The task is to identify which of 14 crystals of the Cu3Au type that contain platinum has an elastic constant C44 of 59 GPa, within 3 GPa. The elastic constant C44 is calculated with SevenNet-l3i5 in SevenNet, one candidate at a time. The candidates and their mean nearest-neighbour distance, as known from earlier calculations, are given in the table below.

```
candidate	mean nearest-neighbour distance (Å)
Cu3Pt	2.633
Ni3Pt	2.581
InPt3	2.867
Pt3Pb	2.924
MnPt3	2.782
PtW3	2.827
GaPt3	2.790
FePt3	2.756
ZrPt3	2.867
Mn3Pt	2.596
Fe3Pt	2.644
Pt3Sn	2.874
Co3Pt	2.583
TiPt3	2.794
```

For crystals of the Cu3Au type that contain platinum, earlier results indicate that the elastic constant C44 is mostly lower where the mean nearest-neighbour distance is larger. This trend is used to choose the next candidate. For Cu3Pt, the first candidate, the elastic constant C44 comes out as 85 GPa. Since the result is too high, the search moves to a larger mean nearest-neighbour distance. The candidate FePt3, whose mean nearest-neighbour distance is 2.756 Å, gives 127 GPa. With FePt3, the result moves in the opposite direction to that suggested by the rule of thumb. The mean nearest-neighbour distance is clearly not all that counts, and the search continues with the remaining candidates. As the result exceeds the target, the next candidate should have a larger mean nearest-neighbour distance. Pt3Pb, at 2.924 Å, is chosen and yields 42 GPa. A straight line through the last two results puts the target at a mean nearest-neighbour distance of about 2.890 Å. Of the remaining candidates, Pt3Sn comes closest, at 2.874 Å, and gives 44 GPa. Since the result is too low, the search moves to a smaller mean nearest-neighbour distance. The candidate PtW3, whose mean nearest-neighbour distance is 2.827 Å, gives 114 GPa. The value is above the target. A larger mean nearest-neighbour distance is therefore sought, and InPt3 (2.867 Å) is calculated next, giving 60 GPa. This crystal therefore meets the target of 59 GPa, and the search concludes after six runs.